Which of 9 films with (111) faces has a surface energy of 0.605 J/m², to within 0.080 J/m²? The surface energy is calculated for one candidate after another with LDA in VASP 6.6.1. Listed here is mean nearest-neighbour distance for the candidates, as found in earlier calculations.

| candidate | crystal structure | film | mean nearest-neighbour distance (Å) |
|---|---|---|---|
| PtSn2(111) | fluorite | 11.3 Å | 2.734 |
| AuSn2(111) | fluorite | 11.5 Å | 2.838 |
| Ni(111) | fcc | 17.8 Å | 2.413 |
| Mg3Cd(111) | Cu3Au type | 5.0 Å | 3.059 |
| YSn3(111) | Cu3Au type | 5.3 Å | 3.176 |
| Na2Te(111) | antifluorite | 4.1 Å | 3.048 |
| CoSi2(111) | fluorite | 18.3 Å | 2.280 |
| Ag2O(111) | Pn-3m | 10.7 Å | 2.012 |
| Ru(111) | fcc | 13.0 Å | 2.603 |

For films with (111) faces, earlier results indicate that surface energy mostly falls where mean nearest-neighbour distance is larger. The search uses this to pick candidates.

For the first candidate, CoSi2(111), the surface energy comes out at 1.805 J/m². Since the result is above the target, PtSn2(111) is chosen next for its larger mean nearest-neighbour distance of 2.734 Å. Its result is 0.697 J/m². Joining the last two results by a straight line gives a mean nearest-neighbour distance of about 2.772 Å. AuSn2(111), with 2.838 Å, is nearest among those left and yields 0.539 J/m². The search is complete after three runs, since this crystal meets the target.